Among 13 crystals that contain gallium, we seek one with an elastic constant C11 of 267.1 GPa within 10.0 GPa. The calculations use LDA as implemented in Quantum ESPRESSO 7.5, one candidate at a time. The following table lists the mean nearest-neighbour distance of every candidate from earlier calculations.

```
candidate           mean nearest-neighbour distance (Å)
GaInO3 (R3c)                                       1.96
GaAs (zinc blende)                                 2.43
RbGaF4 (I-4m2)                                     1.94
GaBP2 (P-4m2)                                      2.09
YGaN2 (P3m1)                                       2.00
GaN (zinc blende)                                  1.93
GaBiO3 (R3c)                                       2.00
CsGaF4 (I-4m2)                                     1.97
GaN (wurtzite)                                     1.93
Al5GaN6 (P31m)                                     1.88
ScGaCu2O4 (P-3m1)                                  1.86
BaGaO2F (P4/mmm)                                   2.13
GaInCdTe4 (I-4)                                    2.66
```

The choice of candidates follows a trend in earlier results for crystals that contain gallium. There, a larger mean nearest-neighbour distance mostly comes with a lower elastic constant C11.

We compute GaAs first and obtain 117.6 GPa. The value lies below the target, so we move to a smaller mean nearest-neighbour distance. BaGaO2F has 2.13 Å and gives 264.9 GPa. With this result inside the tolerance, the search identifies this crystal and stops.